**Strain along [110] under uniaxial stress as a means of fixing the transverse strain of GeSn3C2 (I-4m2)**

This experiment determines, with PET-OMAD-S in UPET, the strain along [110] under uniaxial stress at which GeSn3C2 (I-4m2) has a transverse strain within 0.07 % of 0.70 %. Only the settings -2, -1, +1 and +2 % are available for the calculations.

The first run is made at +1 % and gives -0.34 %.

At this stage the result is too low, and a crystal that is stretched in one direction usually shrinks across it. Setting -1 % is therefore run next. It gives 0.32 %.

A straight line through the last two runs reaches the target at about -2.2 %. The nearest available setting is -2 %, which gives 0.66 %.

With this result inside the tolerance, the search is concluded.

Each of the runs described is set out in the table that follows, in the order performed.

| strain (%) | transverse strain (%) |
|---|---|
| 1 | -0.34 |
| -1 | 0.32 |
| -2 | 0.66 |